### Screening crystals that contain sodium for a target mean nearest-neighbour distance

For 12 crystals that contain sodium, the aim is to find one with a mean nearest-neighbour distance of 2.4388 Å (tolerance 0.0300 Å). The mean nearest-neighbour distance was obtained one candidate at a time, using PET-OMAD-S in UPET. Already known for each candidate is the mean atomic mass, as listed here:

| candidate | structure | mean atomic mass (u) |
|---|---|---|
| Na2HI | P4/mmm | 43 |
| Na4I3Br | Pm-3m | 69 |
| Na2SrGeS4 | I-42m | 42 |
| NaTlSb2Se4 | C2/m | 98 |
| Na6CdCl8 | Fm-3m | 36 |
| Na2TaNbO6 | P4/mmm | 42 |
| Cs2NaYBr6 | Fm-3m | 86 |
| Na2LiInF6 | Fm-3m | 28 |
| Na2MgZnAs2 | P-4m2 | 48 |
| NaGaS2 | I-42d | 39 |
| Ba2NaCa4LiN2 | Amm2 | 49 |
| NaLiTeSe | P3m1 | 59 |

For crystals that contain sodium, earlier results show that a higher mean atomic mass mostly goes with a larger mean nearest-neighbour distance. This was used to guide the choice.

For NaTlSb2Se4, taken as the first candidate, 2.8677 Å is obtained. As the result is above the target, Na4I3Br was chosen next for its lower mean atomic mass (69 u). This gives 3.1529 Å. The result for Na4I3Br moved away from the target, against the rule of thumb, so mean atomic mass is evidently not all that matters. The search is continued. As the result is above the target, Na2LiInF6 was chosen next for its lower mean atomic mass (28 u). This gives 2.1542 Å. From a straight line through the two most recent results, a mean atomic mass of about 40 u is expected to meet the target. NaGaS2, with 39 u, is nearest among those left and yields 2.4012 Å. The value is too low. A candidate with a higher mean atomic mass, Na2SrGeS4 at 42 u, was calculated next and yields 2.4420 Å. The search is complete: Na2SrGeS4 gives 2.4420 Å, after five runs in total.